Screening crystals of space group P4/mmm for a chosen value of transverse speed of sound

Among 13 crystals of space group P4/mmm, we look for one whose transverse speed of sound is 4.9 km/s, allowing 0.1 km/s. Each candidate's transverse speed of sound is calculated in turn using SevenNet-0 in SevenNet.

For reference, the table lists the mean nearest-neighbour distance of each candidate, taken from earlier calculations.

| candidate | mean nearest-neighbour distance (Å) |
|---|---|
| NiSiGe | 2.409 |
| Ba2RuSnO6 | 2.222 |
| BaSr2Nb3O9 | 2.216 |
| LiErAg2 | 3.019 |
| Ca2MgSbN | 2.505 |
| SnPbSO2 | 2.340 |
| Al2FeRu | 2.552 |
| NiAg | 2.715 |
| LiInO | 2.183 |
| LaYAl2O6 | 2.027 |
| ZrTaC2 | 2.289 |
| ZnCo2Si | 2.409 |
| CaZrAl2O6 | 1.987 |

Among crystals of space group P4/mmm, a larger mean nearest-neighbour distance has mostly gone together with a lower transverse speed of sound in earlier results. This trend, which we apply only within crystals of space group P4/mmm, guides our choice.

The first candidate is Ca2MgSbN, whose transverse speed of sound comes out at 3.0 km/s. As this falls short, the next choice is CaZrAl2O6, whose mean nearest-neighbour distance of 1.987 Å is smaller, and its result is 4.9 km/s. We have therefore found the crystal in question and can stop here.